The question here is at which pressure the minimum direct gap of Si3N4 (I-43d) reaches 4.26 eV, within 0.01 eV. We answer it with calculations using PBEsol in VASP 6.6.1. Calculations are available only at the following settings: 0, 4, 8, 12 and 16 GPa.

We start at 0 GPa, which gives 4.13 eV. With the first run at the edge of the range and its value too low, there is just one direction left. We continue with 4 GPa and obtain 4.18 eV.

From a linear estimate based on the last two runs, the target should lie at about 10.4 GPa. Running at 12 GPa, the closest available setting, gives 4.25 eV. Since this is within the tolerance, the search is complete.